**Adjusting strain along [0001] under uniaxial stress to reach a chosen band gap in ScAlN2 (P3m1)**

Calculations with LDA in CP2K were used to find the strain along [0001] under uniaxial stress that brought the band gap of ScAlN2 (P3m1) to 3.15 eV, within 0.01 eV. The calculations started from structures already relaxed with r2SCAN. Only the settings -0.75, 0, +0.75 and +1.5 % were available for runs.

A first calculation at 0 % gave 3.09 eV. Since the value was too low and one run gave no direction, the next run was placed at -0.75 %. Result: 3.15 eV. The search ended here, since the result was inside the tolerance. Total: two runs.